This page tracks a search among 12 crystals that contain hafnium. The goal is a volume per atom of 13.5 Å³, give or take 0.5 Å³. Candidates are calculated one by one with PET-OMAD-S in UPET.

Each candidate comes with a known mean atomic mass, shown here.

| candidate | mean atomic mass (u) |
|---|---|
| MgHf2Nb (Pmm2) | 118.5 |
| HfGe2Pb (P-4m2) | 132.7 |
| HfO2 (P6_422) | 70.2 |
| HfWO5 (Pm) | 63.2 |
| HfWO5 (Pmn2_1) | 63.2 |
| ZrHfSnO6 (P3m1) | 53.8 |
| HfTi (P4/mmm) | 113.2 |
| HfO2 (Pca2_1) | 70.2 |
| Hf2Nb2CN3 (P4mm) | 74.6 |
| ZrHfGe2O8 (P422) | 45.2 |
| HfGe2N4 (Pm) | 54.3 |
| HfSnS4 (Cmmm) | 70.9 |

We pick candidates using earlier results for crystals that contain hafnium. In that group, mean atomic masses and volumes per atom mostly rise together.

First up is HfO2 (P6_422), with a volume per atom of 24.3 Å³.

The result is above the target. The next candidate should have a lower mean atomic mass. We take ZrHfGe2O8, whose mean atomic mass is 45.2 u, and get 10.2 Å³.

A straight line through the last two results puts the target at a mean atomic mass of about 51.1 u. Of the remaining candidates, ZrHfSnO6 comes nearest (53.8 u). It gives 10.8 Å³.

Too low. We move to a higher mean atomic mass and try HfWO5 (Pm) (63.2 u). The result is 13.6 Å³.

This crystal matches the target within the tolerance. The search is done.